At which pressure does the lattice parameter c of Li2AlAgN2 (Pmn2_1) reach 4.752 Å, within 0.007 Å? This is answered by calculations with PET-OMat-S in UPET. The possible settings for a run are limited to 0, 3, 6 and 12 GPa, so the answer has to be found among these values.

A first calculation at 0 GPa returns 4.832 Å. The present result is too high, and pressure usually shortens the lattice parameters. This points to 3 GPa as the next setting. There the value comes out at 4.786 Å. The last two runs, joined by a straight line, point to roughly 5.2 GPa. The closest setting that can be used is 6 GPa, and it yields 4.748 Å. The result lies close enough to the target of 4.752 Å, and the search stops after three runs.

All runs of this procedure are summarised in the following table, in chronological order.

\begin{tabular}{lr}
\hline
pressure (GPa) & c (Å) \\
\hline
0 & 4.832 \\
3 & 4.786 \\
6 & 4.748 \\
\hline
\end{tabular}